### Setting the volume per atom of KH (rock salt) by adjustment of share of K replaced by Na

This memo describes a search for the share of K replaced by Na at which KH (rock salt) has a volume per atom of 13.650 Å³, with a tolerance of 0.400 Å³. The calculations use PBEsol in Quantum ESPRESSO 7.5. Calculations are available only at the following settings: 0, 25, 50, 75 and 100 %.

The starting point is 75 %. The result there is 16.098 Å³.

Since the result exceeds the target and the direction is not yet known, a further run is made at 100 %, giving 13.755 Å³.

The result is close enough to the target, and the search stops after two runs.